### Selecting one of the crystals of three elements by its band gap

Which of 16 crystals of three elements has a band gap of 2.3 eV, within 0.2 eV? The band gap is calculated for one candidate at a time with mBJ in VASP 6.6.1. All structures were taken from an earlier relaxation with PBEsol.

The candidates and their known mean atomic masses:

```
candidate                 mean atomic mass (u)
MgGeO3 (Cm)                               29.0
WMo3O12 (P1)                              41.5
Ag3AsSe3 (R3c)                            90.8
TiSi2C3 (P3m1)                            23.3
Mn2SO (P2_1/m)                            39.5
Al2SiO5 (Cmcm)                            20.3
Sc2CdO4 (R3m)                             38.0
B2SbP (R3m)                               43.6
YAlO3 (cubic perovskite)                  32.8
ZnCd2Te3 (Cc)                            112.2
Li2HfO3 (C2/c)                            40.1
BiFeO3 (R3c)                              62.6
AlGa3Sb4 (Pmm2)                           90.4
SiGe5N8 (Pm)                              35.9
Mg8GeSn3 (Pm-3m)                          51.9
GeCO4 (P2_1)                              24.8
```

Among crystals of three elements, a higher mean atomic mass has mostly gone with a smaller band gap in earlier results, and the search uses this.

The first candidate is AlGa3Sb4, with a band gap of 1.0 eV. To raise the value, the next choice has a lower mean atomic mass: BiFeO3, with 62.6 u, giving 2.3 eV. The result meets the target, so this crystal ends the search.